# Tuning the density of Fe3Co3Pb2C2 (Pmmm) by biaxial strain in the (100) plane

For Fe3Co3Pb2C2 (Pmmm), at which biaxial strain in the (100) plane does the density come to 11.20 g/cm³ within 0.02 g/cm³? This is settled by PBEsol calculations in Quantum ESPRESSO. Worth bearing in mind that runs are limited to 0, +0.5, +1 and +1.5 %.

We begin at +1.5 %, which gives 11.08 g/cm³. Current result too low. Physically, stretching a crystal usually lowers its density. That points towards +0.5 %, which returns 11.23 g/cm³.

The target lies between the results at +0.5 % and +1.5 %, so the next run is at +1 %, between the two. It gives 11.15 g/cm³. Search ends without a match. The target of 11.20 g/cm³ falls between the results for +0.5 % and +1 %, adjacent settings, and both miss by more than the tolerance. Best available: +0.5 %, giving 11.23 g/cm³. Linear interpolation puts the target at roughly +0.69 %.